Target: surface energy = 0.244 J/m² ± 0.060 J/m². Candidates: 8 films that contain tin. Method: LDA in CP2K, one candidate per run. Known mean nearest-neighbour distance of the candidates (earlier calculations):

```
candidate       crystal structure    film  mean nearest-neighbour distance (Å)
Cu2Sn3(0001)             P6_3/mmc  18.8 Å                               2.5993
Ni3Sn(0001)              P6_3/mmc   8.4 Å                               2.4740
Si5SnC6(10-10)               P31m   9.5 Å                               1.8318
SnPbTeS(11-20)                R3m   8.6 Å                               2.7262
SnPb2S3(010)                 Immm   8.8 Å                               2.7908
CdSnTe2(11-20)               R-3m   4.4 Å                               2.8087
GeSnS2(010)                    Cm   3.9 Å                               2.4759
CoSn(10-10)                P6/mmm  15.1 Å                               2.5269
```

The choice is guided by earlier results for films that contain tin, in which a larger mean nearest-neighbour distance was mostly accompanied by a lower surface energy. Starting with CoSn(10-10), the calculated surface energy is 1.738 J/m². Too high. Next: CdSnTe2(11-20), with a larger mean nearest-neighbour distance (2.8087 Å). Result: 0.278 J/m². This crystal is the one sought, and the search ends after two runs.